# Finding the share of Ag replaced by Sb at which Ag (fcc) reaches a target mean nearest-neighbour distance

At what share of Ag replaced by Sb does Ag (fcc) reach a mean nearest-neighbour distance of 2.93 Å, within 0.02 Å? Calculations with PET-OMat-S in UPET 0.3.1 can answer that, as follows. Of all the settings one might want, only 0, 25, 50, 75 and 100 % can actually be computed.

The first run, at 100 %, gives 3.38 Å.

At an end of the range, the first value was too high. There is nothing further out to try, so the search steps inward to 50 %, where the value is 3.18 Å.

The change was in the right direction, only too small. Continuing to 0 % gives 2.93 Å.

At 0 % the result, 2.93 Å, is close enough to 2.93 Å, so the search ends after three runs.